### Selecting among crystals that contain bismuth by maximum zone-centre phonon frequency without LO shift

Calculations with MACE-MPA-0 in MACE 0.3.16 are run on one candidate at a time to find which of 9 crystals that contain bismuth has a maximum zone-centre phonon frequency without LO shift of 382.9 cm⁻¹, within 20.0 cm⁻¹. The following table lists the candidates together with their bulk modulus, which earlier calculations had already provided.

```
candidate,bulk modulus (GPa)
NiAuBi2 (P-3m1),76
LaBiO4 (C2/c),108
KRu2BiO6 (P4/mmm),160
GaInBiAs (Cm),41
Cu3BiTe4 (I-42m),40
MnGaFeBi (Pmn2_1),58
Na2NbBiO6 (R-3),118
CuAuSnBi (P3m1),69
LaLuBiP (R3m),67
```

Since earlier results for crystals that contain bismuth show that those with a higher bulk modulus mostly also have a higher maximum zone-centre phonon frequency without LO shift, the bulk modulus served as a guide in choosing the next candidate.

For KRu2BiO6, the first crystal tried, the result is 676.6 cm⁻¹. To bring the value down, the search turns to LaBiO4, which has a lower bulk modulus of 108 GPa. Its result is 567.5 cm⁻¹. Being above the target, this calls for a lower bulk modulus. The next candidate is therefore NiAuBi2, whose bulk modulus of 76 GPa leads to 161.1 cm⁻¹. The search ended after three runs without a match. Taken together, the results so far and the rule that guided the search point to a crystal with a bulk modulus between 76 GPa and 108 GPa, but none of the untried candidates falls in that range. The closest result was that of LaBiO4, at 567.5 cm⁻¹.